The target is a density of 2.87 g/cm³ for Al (fcc), with a tolerance of 0.01 g/cm³. The pressure is varied between runs, each calculated with r2SCAN in VASP 6.6.1. At settings other than 0, 1.5, 3, 4.5 and 6 GPa, no runs could be done.

At 6 GPa, the first calculation yields 2.99 g/cm³. It is known that pressure raises the density. With the current value too high, the search therefore moves to 3 GPa, where the result is 2.91 g/cm³. Drawing a straight line through the two most recent results gives an estimate of about 1.5 GPa. At the nearest available setting, 1.5 GPa, the value is 2.87 g/cm³. The result therefore agrees with the target of 2.87 g/cm³ within the tolerance, and no further run is needed.